Screening of crystals that contain arsenic for a target bulk modulus

The task is to find which of 10 crystals that contain arsenic has a bulk modulus of 162.31 GPa, within 1.00 GPa. The bulk modulus is calculated for one candidate at a time with SevenNet-l3i5 in SevenNet.

Values of mean nearest-neighbour distance for each candidate, from earlier calculations, are listed below.

| candidate | structure | mean nearest-neighbour distance (Å) |
|---|---|---|
| Mn3Ni3AsP2 | P-6 | 2.2920 |
| Al3BSb2As2 | Pmm2 | 2.4426 |
| Ga4Sb2AsP | R3m | 2.5046 |
| Al8AsP7 | P3m1 | 2.3843 |
| AlGa2As2P | Cm | 2.4113 |
| AlGa2In2As5 | R3m | 2.5310 |
| Al3InSb2AsP | Cm | 2.5278 |
| Al3SbAs2 | Cm | 2.5356 |
| AlIn2SbAs2 | Imm2 | 2.6353 |
| AlGaIn3As5 | Cm | 2.5455 |

The selection uses a trend from earlier results for crystals that contain arsenic: where the mean nearest-neighbour distance is larger, the bulk modulus is mostly lower.

For Al8AsP7, the first candidate, the calculated bulk modulus is 83.43 GPa. The result falls short of the target. The next candidate has a smaller mean nearest-neighbour distance: Mn3Ni3AsP2 (2.2920 Å), which gives 162.78 GPa. With this result the target of 162.31 GPa is met. This is the crystal sought.